We sought the share of Mo replaced by W at which the volume per atom of MoN (P6_3/mmc) reaches 10.112 Å³, within 0.007 Å³, using PET-OMat-S calculations in UPET 0.3.1. Only the settings 0, 12.5, 62.5, 87.5 and 100 % are accessible in the present set of runs.

We started at 100 %, which gives 10.300 Å³.

62.5 % was tried next, because the first run, made at the end of the range of settings, gave a value that was too high and left candidates on one side only. It gave 10.200 Å³.

Linear estimation from the last two results places the target near 30 %, so we ran 12.5 %, which yields 10.108 Å³.

The result agrees with the target of 10.112 Å³ within the tolerance, so the search stopped here.